## A search of crystals that contain silver for a prescribed density

This entry searches 15 crystals that contain silver for a density of 9.56 g/cm³, allowing a deviation of 0.30 g/cm³. Each candidate is calculated separately with LDA in SIESTA.

The mean atomic mass is already known for each candidate and is listed below:

| candidate | structure | mean atomic mass (u) |
|---|---|---|
| AlGa2Ag3O6 | C2/m | 48.84 |
| VAg4O4 | I-4 | 60.71 |
| Ag3Au | Cu3Au type | 130.15 |
| AlAgSe2 | I-42d | 73.20 |
| Ag3Pt | Cu3Au type | 129.67 |
| Al4Ni2AgRh | P4/mmm | 54.51 |
| Ag4SnSe2S2 | P-42_1m | 85.81 |
| AgI | wurtzite | 117.39 |
| Ag2PbAsP | P4mm | 105.77 |
| LiAg2Sn | Heusler | 85.35 |
| Li2AgPSe4 | I-42m | 58.58 |
| Ag3PtSn4 | P2/m | 124.19 |
| AgCl | rock salt | 71.66 |
| Ag2BrF | P4/mmm | 78.66 |
| BaAg2AsP | I4mm | 91.79 |

The selection is guided by a trend found earlier for crystals that contain silver: those with a higher mean atomic mass tend to have a higher density. The search begins with Li2AgPSe4. Its density is calculated to be 4.41 g/cm³. Being too low, this result points to a crystal with a higher mean atomic mass. The choice falls on AgI (117.39 u), which yields 5.96 g/cm³. The value lies below the target. The search therefore turns to Ag3Au, whose mean atomic mass of 130.15 u is higher, and obtains 13.24 g/cm³. According to a linear estimate, a mean atomic mass of approximately 123.70 u should meet the target. The nearest of the remaining crystals is Ag3PtSn4, whose mean atomic mass is 124.19 u, and the calculation gives 9.61 g/cm³. This crystal therefore meets the requirement, and the search ends.